The aim is to find, among 8 crystals of the CdI2 type, one with a Fermi velocity of 3.185 ×10⁵ m/s ± 0.200 ×10⁵ m/s. Candidates are calculated one by one with LAK in VASP 6.6.1. All structures had first been relaxed using PBEsol. Known values of the mean atomic mass for all candidates:

```json
[
  {"candidate": "Ta2C", "mean atomic mass (u)": 124.64},
  {"candidate": "In2Au", "mean atomic mass (u)": 142.20},
  {"candidate": "VCo2", "mean atomic mass (u)": 56.27},
  {"candidate": "V2C", "mean atomic mass (u)": 37.96},
  {"candidate": "Nb2C", "mean atomic mass (u)": 65.94},
  {"candidate": "NbCo2", "mean atomic mass (u)": 70.26},
  {"candidate": "MnCo2", "mean atomic mass (u)": 57.60},
  {"candidate": "W2C", "mean atomic mass (u)": 126.56}
]
```

Earlier data on crystals of the CdI2 type show a trend. A higher mean atomic mass mostly comes with a higher Fermi velocity.

First candidate: W2C. Result: 7.275 ×10⁵ m/s. The result exceeds the target. We move to NbCo2, with a lower mean atomic mass of 70.26 u, and get 3.935 ×10⁵ m/s. From a straight line through the last two points, the target lies near a mean atomic mass of 57.62 u. We take MnCo2, at 57.60 u, and get 3.067 ×10⁵ m/s. This meets the target of 3.185 ×10⁵ m/s. The search ends here.